Screening crystals that contain copper for longitudinal speed of sound

Which of 12 crystals that contain copper has a longitudinal speed of sound of 4.6 km/s, to within 0.1 km/s? The longitudinal speed of sound is obtained candidate by candidate from MACE-MPA-0 calculations in MACE 0.3.16. Values of mean nearest-neighbour distance for the candidates, obtained in earlier calculations, are collected in the table below.

| candidate | mean nearest-neighbour distance (Å) |
|---|---|
| LiCuOs2O6 (R32) | 1.9241 |
| MgCu5O6 (P3m1) | 1.9588 |
| TiAlCu (I4mm) | 2.6057 |
| Co3Cu (C2/m) | 2.4859 |
| Ni5Cu4Pd3Sn4 (Pmmm) | 2.6892 |
| In2CuSn2 (C2/c) | 2.7741 |
| KCuO (P4/mmm) | 2.1797 |
| YInCu2O4 (P-3m1) | 1.9527 |
| Cu2SnBi (P-6m2) | 2.6558 |
| CuSnO3 (Pca2_1) | 2.0351 |
| ScGaCu2O4 (R-3m) | 1.9182 |
| Cu2AgPt (P2) | 2.6856 |

In earlier work on crystals that contain copper, crystals with a larger mean nearest-neighbour distance were mostly found to have a lower longitudinal speed of sound. The search uses this tendency to select candidates.

For the first candidate, Co3Cu, the calculation gives 5.8 km/s.

As the result exceeds the target, the next candidate has a larger mean nearest-neighbour distance. This is In2CuSn2, at 2.7741 Å, which gives 2.8 km/s.

A linear estimate from the last two results puts the target near a mean nearest-neighbour distance of 2.6012 Å. The nearest remaining candidate is TiAlCu, at 2.6057 Å, which yields 6.4 km/s.

The last two results, taken on a straight line, point to a mean nearest-neighbour distance of about 2.6899 Å. The closest remaining crystal, Ni5Cu4Pd3Sn4 with 2.6892 Å, gives 4.6 km/s.

This crystal is therefore the one sought, and the search ends.